The search covers 15 crystals of four elements for a refractive index of 3.11, within 0.02. Each candidate is run separately with r2SCAN+D4 in the unnamed code.

The table lists the minimum direct gap of each candidate, as known from earlier calculations.

| candidate | minimum direct gap (eV) |
|---|---|
| AlGa3As2P2 (Cm) | 1.733 |
| Be2InCuS4 (I-42m) | 2.107 |
| AlGaCu2S4 (I-4) | 1.773 |
| SrBiIO2 (Cmcm) | 3.775 |
| LiMg2InS4 (I-42m) | 3.318 |
| La4TeSO4 (Cmmm) | 2.865 |
| Al4CN2O (I-42m) | 3.034 |
| MgZnCd2S4 (Pm) | 2.253 |
| MgGaInO4 (Imma) | 2.977 |
| Mg2InAgS4 (I-42m) | 2.252 |
| Zn2GaPN4 (I-4) | 3.461 |
| AlAgSiS4 (I-4) | 3.494 |
| Ga4CN2O (I-42m) | 2.143 |
| Be2GaCuS4 (I-42m) | 2.809 |
| MgAlGaSe4 (I-4) | 2.968 |

Among crystals of four elements, those whose minimum direct gap is larger have mostly shown a lower refractive index in earlier results. The search uses this as a guide. The first candidate, Zn2GaPN4, gives 2.26. The result is too low. Next comes AlGa3As2P2, whose minimum direct gap is smaller (1.733 eV). It gives 3.10. This crystal is the one the search was looking for.